**Reaching a chosen minimum direct gap in SnPbSe2 (R-3m) by adjusting thickness of a film with (11-20) faces**

Our aim is to tune the thickness of a film with (11-20) faces until the minimum direct gap of SnPbSe2 (R-3m) equals 1.01 eV within 0.05 eV, with every step computed using HSE06 in the unnamed code. Before these calculations, the crystal structures had been relaxed with a different method, namely r2SCAN. The calculations, however, can only be carried out at 4.3, 8.7, 13 and 17.3 Å, and at no other settings.

The search opens with a run at 8.7 Å, and the result is 1.48 eV.

Because the value exceeds the target and one point alone does not reveal the trend, we add a run at 17.3 Å, which yields 0.99 eV.

This lies within the tolerance of the target, so the search ends here.